At which biaxial strain in the (001) plane does the volume per atom of NaFeAs (P4/nmm) reach 17.29 Å³, within 0.04 Å³? PBEsol calculations in VASP answer this. The entries for this crystal cover -2.4, -1.2, 0, +1.2 and +2.4 % and no other settings.

Starting at -1.2 %, the run gives 16.87 Å³. The current result is too low, and stretching a crystal usually gives it more volume. The search therefore moves to 0 %. This gives 17.06 Å³. The last two results, joined by a straight line, point to about +1.5 %. At +1.2 %, the nearest setting, the result is 17.26 Å³. With this run the target of 17.29 Å³ is reached within the tolerance, after three runs in all.